The goal is to find, among 10 films that contain aluminium, one with a work function of 4.198 eV ± 0.030 eV. Each candidate is calculated with PBEsol in VASP 6.6.1.

For each candidate, the mean nearest-neighbour distance is already known from previous calculations:

| candidate | crystal structure | film | mean nearest-neighbour distance (Å) |
|---|---|---|---|
| AlSb(100) | I-4m2 | 16.3 Å | 2.794 |
| AlNi(11-20) | P3m1 | 5.4 Å | 2.352 |
| Ti3Al2Ga(100) | C2/m | 8.4 Å | 2.748 |
| Sc3Ta3AlGa3Ge2(110) | – | 7 Å, Ge at the surface | 2.709 |
| Ta5Al6Co9(0001) | – | 10 Å, Al at the surface | 2.466 |
| AlCoRu(001) | Cmcm | 10.6 Å | 2.419 |
| Al5Ni4Pt(110) | P4/mmm | 4.1 Å | 2.456 |
| GdAl3Cu(100) | I4mm | 8.3 Å | 2.546 |
| Al3Au4Sn(001) | – | 12 Å, Sn at the surface | 2.598 |
| Al2Cu(100) | I4/mcm | 9.0 Å | 2.470 |

Among films that contain aluminium, a larger mean nearest-neighbour distance has mostly gone with a smaller work function in earlier results. The search uses this to pick candidates. The first candidate is AlSb(100), with a work function of 4.148 eV. That is too low, so a crystal with a smaller mean nearest-neighbour distance comes next: Ti3Al2Ga(100), with a mean nearest-neighbour distance of 2.748 Å. It gives 4.005 eV. Ti3Al2Ga(100) goes against the rule of thumb: its result is further from the target, so other factors besides the mean nearest-neighbour distance matter. Since the value is too low, we choose Sc3Ta3AlGa3Ge2(110), whose mean nearest-neighbour distance is smaller at 2.709 Å. The result is 4.012 eV. The result is below the target. We move to a smaller mean nearest-neighbour distance and try GdAl3Cu(100) (2.546 Å), which gives 4.160 eV. A linear estimate from the last two results points to a mean nearest-neighbour distance near 2.504 Å. The closest remaining candidate is Al2Cu(100), at 2.470 Å, with a result of 4.184 eV. This crystal meets the target of 4.198 eV within tolerance, so the search stops.